We look among 8 manganese-doped crystals that contain iridium for one with a change in volume per atom of -1.032 %, within 0.040 %. Each candidate is calculated separately with PET-OMat-S in UPET.

The table below lists the distance to the site's neighbours for each candidate, taken from earlier calculations.

```json
[
  {"candidate": "Nb3Ir", "crystal structure": "Pm-3n", "defect": "Mn-doped, cell of 32 atoms", "mean distance to neighbours (Å)": 2.97},
  {"candidate": "IrO2", "crystal structure": "P4_2/mnm", "defect": "Mn-doped, cell of 24 atoms", "mean distance to neighbours (Å)": 2.03},
  {"candidate": "V3Ir", "crystal structure": "Pm-3n", "defect": "Mn-doped, cell of 32 atoms", "mean distance to neighbours (Å)": 2.63},
  {"candidate": "Pt3IrSi4", "crystal structure": "Pm", "defect": "Mn-doped, cell of 32 atoms", "mean distance to neighbours (Å)": 2.60},
  {"candidate": "Ir", "crystal structure": "fcc", "defect": "Mn-doped, cell of 27 atoms", "mean distance to neighbours (Å)": 2.71},
  {"candidate": "HfIr3", "crystal structure": "Cu3Au type", "defect": "Mn-doped, cell of 32 atoms", "mean distance to neighbours (Å)": 2.73},
  {"candidate": "AlIr", "crystal structure": "CsCl type", "defect": "Mn-doped, cell of 32 atoms", "mean distance to neighbours (Å)": 2.52},
  {"candidate": "Cr3Fe3Ir2", "crystal structure": "P-6m2", "defect": "Mn-doped, cell of 24 atoms", "mean distance to neighbours (Å)": 2.56}
]
```

In earlier work on manganese-doped crystals that contain iridium, crystals with a larger distance to the site's neighbours mostly had a smaller change in volume per atom. We rely on this trend, within manganese-doped crystals that contain iridium, to pick the next candidate.

The first candidate is Mn-doped Pt3IrSi4, and its change in volume per atom comes out as -0.922 %.

The value exceeds the target, so Mn-doped Ir, with a larger distance to the site's neighbours of 2.71 Å, comes next and gives -0.647 %.

The result for Mn-doped Ir moved away from the target, against the rule of thumb. So the distance to the site's neighbours is not all that counts, and we continue the search. Since the last result was too high, a candidate with a larger distance to the site's neighbours was taken. For Mn-doped Nb3Ir (2.97 Å), -1.031 % was obtained.

That makes it the crystal we set out to find.